The aim here is to find the strain along [1-100] under uniaxial stress at which Cd8SeS7 (P3m1) has a band gap of 1.906 eV, within 0.010 eV. The calculations use GLLB-SC in GPAW 26.7.0. The structures used here come from an earlier relaxation with LDA. Keep in mind that results exist only at 0, +1.5, +3 and +4.5 %.

The first run, at +1.5 %, gives 1.847 eV. The target is higher than that, but one point isn't enough to know which way to go. A run at +4.5 % gives 1.704 eV.

A straight line through the last two runs reaches the target at about +0.3 %. The nearest available setting is 0 %, which gives 1.907 eV. That is within the tolerance, so the search stops here.